The question is at which share of In replaced by Y the volume per atom of In2O3 (Pbcn) reaches 13.8 Å³, within 0.1 Å³. Calculations with PBEsol in the unnamed code answer it. Only the settings 0, 25, 62.5, 75 and 100 % are available for runs.

The first run, at 25 %, gives 12.7 Å³. The result is too low. A second point is needed to find the direction. At 75 % the value is 13.4 Å³. The last step fell short. Going on to 100 % gives 13.8 Å³. The tolerance is met. The search is complete after three runs.

Table of runs, in order of calculation:

| share replaced (%) | volume per atom (Å³) |
|---|---|
| 25 | 12.7 |
| 75 | 13.4 |
| 100 | 13.8 |